A target minimum direct gap of 1.0 eV, with a tolerance of 0.1 eV, is set for SnS2 (CdI2 type). The required biaxial strain in the (0001) plane is located by calculations with LDA in FLEUR. Before these calculations, the structures were relaxed with PBE+D3(BJ). No settings other than -0.8, 0, +0.8 and +1.6 % can be used for runs.

A first run is made at 0 % and gives 1.5 eV.

The value lies above the target. To establish the direction, a further run is made at +1.6 %, which gives 1.0 eV. This is within the tolerance, and the search ends after two runs.